At which strain along [001] under uniaxial stress does the volume per atom of BaTiO3 (Amm2) reach 13.06 Å³, within 0.02 Å³? We answer this with PET-OMat-S+D3(BJ) calculations in UPET. The calculations are limited to a fixed set of settings, namely -1.5, -0.75, 0, +0.75 and +1.5 %.

At +1.5 %, the starting point, the result is 13.30 Å³.
It is well established that stretching a crystal usually gives it more volume. With the current value too high, the sensible next choice is +0.75 %, and it yields 13.22 Å³.
A straight line through the last two runs reaches the target at about -0.75 %. The nearest available setting is -0.75 %, which gives 13.06 Å³.
This meets the tolerance, and the search ends here, having taken three runs in total.

All runs mentioned above appear in the table below, arranged in the order in which they were performed.

| strain (%) | volume per atom (Å³) |
|---|---|
| 1.5 | 13.30 |
| 0.75 | 13.22 |
| -0.75 | 13.06 |